Which of 13 crystals that contain iridium has a density of 20.513 g/cm³, within 0.500 g/cm³? The density is calculated with PW91 in SIESTA, one candidate at a time. The table gives the known mean atomic mass of every candidate.

```
candidate    structure  mean atomic mass (u)
Al2Ir           P4/mmm                 82.06
IrTe2             C2/m                149.14
IrRu              R-3m                146.64
IrRuW2O8          Cmm2                 65.75
TiIrRu2Si4          Pm                 69.32
TiIrW2O8          Cmm2                 61.31
Ni7IrSi8            Cm                 51.73
Cu6RhIr          P-6m2                 84.55
IrO2              Pa-3                 74.74
CuIr3       Cu3Au type                160.05
TiNi2IrSi4          Pm                 58.73
IrMo              Pmma                144.09
PtIr         CsCl type                193.65
```

Guide for the choice: in earlier results for crystals that contain iridium, the density was mostly higher where the mean atomic mass was higher. IrRuW2O8 comes first and gives 9.734 g/cm³. Below the target. Next is CuIr3, whose mean atomic mass is higher at 160.05 u, with a result of 18.922 g/cm³. The result is below the target. We move to a higher mean atomic mass and take PtIr (193.65 u), which gives 20.840 g/cm³. The crystal fits the target 20.513 g/cm³. The search is finished.